Using Tersoff in LAMMPS 22 Jul 2025, I looked for the biaxial strain in the (110) plane that brings the density of SiGe (zinc blende) to 3.866 g/cm³, to within 0.010 g/cm³. Keep in mind that we can run it at 0, +1.2, +2.4 and +3.6 %, and at no other setting.

I started at 0 %, which gave 3.931 g/cm³.

Up to now the value is too high. It is known that stretching a crystal usually lowers its density. Following that, the search moves on to +1.2 %, where the result is 3.862 g/cm³.

This result is close enough to 3.866 g/cm³, so no further runs are needed. The search took two runs in total.

An interpolation between the runs suggests that exactly 3.866 g/cm³ would be reached near +1.13 %.